Target: a density of 2.805 g/cm³ for Si5Ge (C2/m), within 0.006 g/cm³. I vary the biaxial strain in the (100) plane and calculate with Tersoff, using LAMMPS 22 Jul 2025. The available settings are 0, +1.2, +2.4 and +3.6 %, and nothing in between.

First run, at 0 %: 2.885 g/cm³. Current result: too high. Because stretching a crystal usually lowers its density, the next setting is +1.2 %. It gives 2.842 g/cm³. The last two points, joined by a straight line, put the target near +2.2 %. Closest available: +2.4 %. It gives 2.801 g/cm³. This result is within the tolerance, so no further runs are needed.